At which biaxial strain in the (110) plane does the density of Rh (fcc) come to 11.869 g/cm³, within 0.030 g/cm³? This was determined from GFN1-xTB calculations in tblite 0.8.0. It should be kept in mind that calculations are possible at -2, -1, 0, +1 and +2 % and at no other settings.

At −1 %, a value of 12.113 g/cm³ is obtained. The value so far is too high. Since stretching a crystal usually lowers its density, the next run uses +1 %, which gives 11.850 g/cm³. The target of 11.869 g/cm³ is thus met within tolerance, and the search stops here. If the runs are interpolated, exactly 11.869 g/cm³ corresponds to about +0.86 %.